At what biaxial strain in the (0001) plane does the density of ZrHf4NbN6 (P3m1) come to 11.469 g/cm³, within a tolerance of 0.040 g/cm³? Calculations with r2SCAN in VASP are used to find out. Calculations for this entry are available only at -3, -1.5, 0, +1.5 and +3 %.

A first calculation at −1.5 % returns 12.053 g/cm³. The value so far is too high, and since stretching a crystal usually lowers its density, the next setting to try is 0 %, which gives 11.850 g/cm³.

A linear estimate from the last two results puts the target near +2.8 %, so the next run is at +3 %, the closest setting available, and gives 11.475 g/cm³. With this the result falls inside the tolerance, so no further runs are needed.